This search goes through 8 crystals of space group Cmmm that contain tungsten to find one with a volume per atom of 15.4 Å³, within 0.2 Å³. Candidates are calculated one by one with RPBE, using SIESTA.

For every candidate, the mean atomic mass is already known. It is listed in the table below.

| candidate | mean atomic mass (u) |
|---|---|
| WMo | 140 |
| Ti3WO8 | 38 |
| W2MoO9 | 51 |
| Al2W | 79 |
| WMo3O8 | 50 |
| Hf3WO8 | 71 |
| HfWO4 | 71 |
| ZrW | 138 |

Among crystals of space group Cmmm that contain tungsten, a higher mean atomic mass mostly goes with a larger volume per atom, as earlier results show. We use this to choose among the candidates.

Starting with WMo, we obtain 16.2 Å³.

To lower the result, we choose a lower mean atomic mass. The candidate ZrW (138 u) gives 18.9 Å³.

Against the expected tendency, ZrW moved the result away from the target. The mean atomic mass alone does not determine the outcome. The search goes on. To lower the result, we choose a lower mean atomic mass. The candidate Al2W (79 u) gives 15.4 Å³.

The value is within the tolerance. This crystal is therefore the one sought, and the search ends after three runs.